**Reaching a chosen mean nearest-neighbour distance in ZnCdO2 (P3m1) by adjusting the share of Cd replaced by Mg**

We determine the share of Cd replaced by Mg at which the mean nearest-neighbour distance of ZnCdO2 (P3m1) reaches 1.9961 Å within 0.0030 Å, using MACE-MPA-0 calculations in MACE. We considered exclusively the values 0, 25, 50, 75 and 100 %.

At 0 %, the initial calculation yields 2.0484 Å. An initial calculation at the limit of the range gave a value above the target. Only settings in one direction are therefore left, and 25 % follows with 2.0274 Å. The last step went the right way but not far enough, so 50 % is next. It gives 2.0126 Å. From a straight line through the two latest results, the target lies near 78 %. We use 75 %, the closest setting, and obtain 2.0028 Å. The linear estimate from the last two runs is about 92 %. At 100 %, nearest to it, the result is 1.9944 Å. The result agrees with the target of 1.9961 Å within the tolerance, and the search is complete.